Which biaxial strain in the (010) plane brings the minimum direct gap of Si3GeO8 (Immm) to 3.122 eV, within 0.090 eV? optB88-vdW calculations in CP2K give the answer. Before these calculations, the crystal structures had been relaxed with PBEsol. Runs are possible only at -1.5, 0, +1.5 and +3 %.

A first run at 0 % yields 3.845 eV.

The result is too high. To find the direction, a second run is made at +3 %, which gives 2.951 eV.

The target lies between the results at 0 % and +3 %, so the next run is at +1.5 %, between them: 3.395 eV.

No setting meets the target 3.122 eV. The neighbouring settings +1.5 % and +3 % bracket it without either result falling within tolerance, and +3 % comes closest with 2.951 eV. Linear interpolation between them puts the target near +2.4 %.